Tuning the mean nearest-neighbour distance of ZrS2 (CdI2 type) by varying the share of S replaced by Se

The aim of this part was to find the share of S replaced by Se at which the mean nearest-neighbour distance of ZrS2 (CdI2 type) reached 2.604 Å, within 0.006 Å. To answer this, calculations were run with rVV10 in the unnamed plane-wave code. Calculations could be done only for the settings 0, 16.7, 50, 83.3 and 100 %, and no values between or beyond these were available.

At 50 %, the first calculation gave 2.630 Å. The value was above the target. Since one run could not show the direction, a second run was made at 0 %, which gave 2.588 Å.

A linear estimate based on the last two runs gave about 19 %. The run at the nearest available setting, 16.7 %, gave 2.602 Å. This result was close enough to the target of 2.604 Å, and the search was stopped after three runs.

The runs were recorded in the table below in the same order as they were made.

| share replaced (%) | mean nearest-neighbour distance (Å) |
|---|---|
| 50 | 2.630 |
| 0 | 2.588 |
| 16.7 | 2.602 |